### Reaching a target mean nearest-neighbour distance for ScAuGe (P6_3mc) by varying the pressure

At which pressure does the mean nearest-neighbour distance of ScAuGe (P6_3mc) reach 2.596 Å, within 0.005 Å? We answer this with PET-MAD-S 1.6 calculations in UPET. Runs can be carried out at 0, 5, 10 and 15 GPa but not in between or beyond these settings.

At 15 GPa, the starting point, the result is 2.587 Å. It is well established that pressure usually brings the atoms closer together. With the current value too low, the sensible next choice is 5 GPa, and it yields 2.640 Å. Because the target sits between the values at 5 GPa and 15 GPa, we choose 10 GPa next and obtain 2.611 Å. Settings 10 GPa and 15 GPa are neighbours, and the target of 2.596 Å lies between their results. Both are outside the tolerance, so the search ends here without success. Of the two, 15 GPa is closer, at 2.587 Å. Joining the two results with a straight line suggests the target would be reached at about 13.1 GPa.